Control of Fermi velocity in AuPt (WC type) by biaxial strain in the (0001) plane

In this example, runs with r2SCAN in the unnamed code are made at different settings of biaxial strain in the (0001) plane until the Fermi velocity of AuPt (WC type) lies within 0.1 ×10⁵ m/s of 7.4 ×10⁵ m/s. Only the settings 0, +0.75, +1.5 and +2.25 % can be computed.

A first calculation at +0.75 % gives 7.7 ×10⁵ m/s. The result exceeds the target, but from one run alone the direction of change is unknown. A second run at +2.25 % gives 7.1 ×10⁵ m/s. A linear estimate gives about +1.50 %. The next run uses the nearest available setting, +1.5 %, and yields 7.4 ×10⁵ m/s. Since this value is within the tolerance, no further run is needed. In total, the search took three runs.